The task is to find the biaxial strain in the (001) plane at which WO3 (ReO3 type) has a volume per atom of 14.196 Å³, to within 0.030 Å³. The calculations use r2SCAN in VASP. Keep in mind that runs exist only for 0, +0.8, +1.6 and +2.4 %, so the answer must be one of these settings.

A first calculation at 0 % yields 13.802 Å³. The value so far is too low. Since stretching a crystal usually gives it more volume, the next setting to try is +1.6 %, which gives 14.213 Å³. Since this lies within the tolerance, the search is finished. An interpolation between the runs puts the exact value of 14.196 Å³ at about +1.534 %.